Goal: find the biaxial strain in the (100) plane at which the minimum direct gap of AlGa4N5 (I-4m2) is 1.69 eV, give or take 0.02 eV. The calculations are done with PBE in VASP. The available settings are -1.5, -0.75, 0, +0.75 and +1.5 %, and no others can be run.

The first result, at 0 %, is 1.94 eV.

The value is too high, but one run does not show the direction. We try -1.5 % next and get 2.00 eV.

The last step went the wrong way, so the next run is on the other side, at +0.75 %. It gives 1.81 eV.

From a straight line through the last two points, the target should be at roughly +2.17 %. At +1.5 %, the nearest setting, we get 1.69 eV.

That lands within the tolerance, so we are done after four runs.